**Searching crystals of three elements for a given Drude plasma energy**

Among 11 crystals of three elements, we seek a Drude plasma energy of 3.69 eV, within 0.10 eV. Each trial is one r2SCAN calculation in the unnamed plane-wave code. From earlier calculations, the candidates have the following values of Fermi velocity.

```
candidate  structure  mean Fermi velocity (×10⁵ m/s)
ZrHfC2         P-6m2                           6.272
W2SiB          P-6m2                           3.899
NiCu2Ag       P4/mmm                           5.021
Ti2AlC           R3m                           4.357
V2GaC            R3m                           3.262
Zn2CuPd       P4/mmm                           9.107
CuPtMo2         Pmm2                           4.091
WMoC2          P-6m2                           5.530
InAu2Sb        P-6m2                           9.660
ZrTiC            R3m                           3.240
NbVN2           P3m1                           2.827
```

Use the trend found earlier for crystals of three elements: a higher Fermi velocity mostly means a higher Drude plasma energy.

We start with Zn2CuPd: 8.15 eV. The result is above the target, so we move to a lower Fermi velocity and take NbVN2, at 2.827 ×10⁵ m/s. Result: 3.20 eV. By a straight line through the last two points, the target needs a Fermi velocity near 3.449 ×10⁵ m/s. V2GaC, with 3.262 ×10⁵ m/s, is closest among the rest and yields 4.05 eV. A linear estimate places the target at about 3.078 ×10⁵ m/s in Fermi velocity. Of the remaining crystals, ZrTiC (3.240 ×10⁵ m/s) is nearest. Result: 3.64 eV. The search ends here: this crystal is the one sought, after four runs.